Here the question was which of 11 crystals that contain neodymium reaches a net spin moment per atom of 0.344 μB, to within 0.080 μB. The candidates were done one after another with PBEsol in the unnamed code. Previous calculations provide the mean nearest-neighbour distance of all candidates, as follows:

| candidate | mean nearest-neighbour distance (Å) |
|---|---|
| NdSm (NiAs type) | 3.5595 |
| LaNdS2 (P4/mmm) | 2.8732 |
| NdS (rock salt) | 2.8378 |
| NdSmZn2 (Heusler) | 3.1271 |
| Nd2AlFeO6 (Fm-3m) | 2.0133 |
| LaNd3S4 (Pm-3m) | 2.8563 |
| Nd2TeS2 (P-3m1) | 2.8488 |
| NdCdPd (P-62m) | 2.8893 |
| NdAl2BO6 (R32) | 1.7003 |
| NdB6 (Pm-3m) | 1.8388 |
| Nd2SeO2 (P-3m1) | 2.4543 |

For crystals that contain neodymium, earlier results suggest a trend: the mean nearest-neighbour distance and the net spin moment per atom tend to rise together, so those with a larger mean nearest-neighbour distance mostly have a larger net spin moment per atom. This guides which one to pick.

I started with NdSm, which gives 5.291 μB. The result is above the target. I therefore moved to a crystal with a smaller mean nearest-neighbour distance, namely NdAl2BO6 (1.7003 Å), which gives 0.300 μB. That is close enough to 0.344 μB, so the search stops with this crystal.